**Pressure as a route to a target lattice parameter a in CaMg2Sb2 (P-3m1)**

Calculations with PET-OMAD-S in UPET are used to find at which pressure the lattice parameter a of CaMg2Sb2 (P-3m1) comes to 4.5265 Å, within 0.0100 Å. Runs could be performed at 0, 2, 4, 6 and 8 GPa and at no other settings.

To begin with, a run at 2 GPa gives 4.5692 Å. Here the value was too high, and pressure usually shortens the lattice parameters. The next setting chosen on that basis was 6 GPa, giving 4.4777 Å.

The last two runs, joined by a straight line, point to about 3.9 GPa. The closest available setting, 4 GPa, gives 4.5205 Å. That result is within the tolerance, and no further runs were needed.